**Mean nearest-neighbour distance of V2W3C2N3 (Pm) as a function of biaxial strain in the (001) plane**

Search over biaxial strain in the (001) plane for V2W3C2N3 (Pm). Goal: mean nearest-neighbour distance = 2.1619 Å within 0.0020 Å. Runs: CHGNet 0.3.0, the chgnet package. Runs are available only at -1.5, 0, +1.5 and +3 %.

The first calculation, at 0 %, gives 2.1375 Å.

Value so far is too low. Since stretching a crystal usually moves its atoms apart, the next setting is +1.5 %, which gives 2.1485 Å.

A line through the last two results gives about +3.3 %. Nearest setting is +3 %, result 2.1613 Å.

This is within the tolerance around the target of 2.1619 Å, so the search ends here after three runs.